Which of 11 crystals of 5 elements has a formation energy of −0.5015 eV/atom, within 0.1000 eV/atom? We calculate the formation energy with PBEsol in VASP 6.6.1, one candidate at a time.

From earlier calculations, we already know the mean nearest-neighbour distance of each candidate. They are listed here.

| candidate | structure | mean nearest-neighbour distance (Å) |
|---|---|---|
| ZnCu2SnSe3S | Cm | 2.3432 |
| Hg2GeSnAs3P | P1 | 2.4607 |
| Li3AlGa2S5O | Cm | 2.2919 |
| Al3InCu2Au2Te8 | C2 | 2.6066 |
| Zn2Cd2TeSe2S | R3m | 2.4894 |
| ZrHfCo2Ni2Si4 | C222 | 2.3600 |
| BaCaZrNbO6 | Amm2 | 2.1414 |
| Ba2GeTeSe2S | Pm | 2.6028 |
| ZrHf2Si4SnO16 | P-4m2 | 1.7123 |
| NaHfTiBiO6 | F-43m | 2.1125 |
| KLaHfSnO6 | F-43m | 2.2012 |

For crystals of 5 elements, earlier results suggest that a larger mean nearest-neighbour distance usually goes with a higher formation energy. This helps us decide which candidate to try. Our first calculation is for ZrHf2Si4SnO16, with a result of −3.0269 eV/atom. Too low. The next candidate should have a larger mean nearest-neighbour distance, so we take Li3AlGa2S5O, at 2.2919 Å, and get −1.1825 eV/atom. If the mean nearest-neighbour distance and the result were linked by a straight line, the target would sit at about 2.5059 Å. We choose Zn2Cd2TeSe2S, whose mean nearest-neighbour distance of 2.4894 Å is closest, and get −0.5262 eV/atom. This lies within the tolerance, so the search ends with this crystal.